**The elastic constant C44 across crystals that contain gallium and the search for a desired value**

Among 12 crystals that contain gallium, we seek one whose elastic constant C44 is 91 GPa within 3 GPa, calculating candidates one by one with MACE-MPA-0+D3(BJ) in MACE.

The volume per atom of every candidate is already known from previous calculations. The values are as follows.

| candidate | structure | volume per atom (Å³) |
|---|---|---|
| AlGaS3 | R32 | 17.6 |
| Al4GaInN6 | P3m1 | 11.4 |
| YGaN2 | P-4m2 | 14.6 |
| Ga2CdO4 | spinel | 11.6 |
| ZnGa4CdO8 | F-43m | 11.1 |
| AlGaInAs3 | P3m1 | 24.6 |
| GaTlCu2S4 | I-4 | 20.1 |
| Ga3In5S8 | P3m1 | 25.1 |
| Y2AlGa2N5 | R-3m | 11.1 |
| ScGaO3 | P3m1 | 11.9 |
| Al3GaSe6 | R3 | 20.4 |
| GaAlAs2 | P3m1 | 22.9 |

Earlier results for crystals that contain gallium show that those with a larger volume per atom mostly have a lower elastic constant C44, and this guides the choice of candidate. We begin with ScGaO3, which gives 39 GPa. The value lies below the target, and ZnGa4CdO8, whose volume per atom of 11.1 Å³ is smaller, is tried next. The result is 89 GPa. The result agrees with the target of 91 GPa to within the tolerance, so this crystal is the one required.